To find the share of B replaced by Al at which BN (P-6m2) has a lattice parameter a of 2.52 Å (within 0.03 Å), I ran rVV10 calculations in VASP. Calculations can only be done at 0, 25, 50, 75 and 100 %.

A first calculation at 50 % returns 2.89 Å. Too high, and one result says nothing about the direction. The next run, at 25 %, gives 2.72 Å.

The last step went the right way but not far enough, so the next run is at 0 %, further along. It gives 2.52 Å. That meets the target within the tolerance, and the search ends there.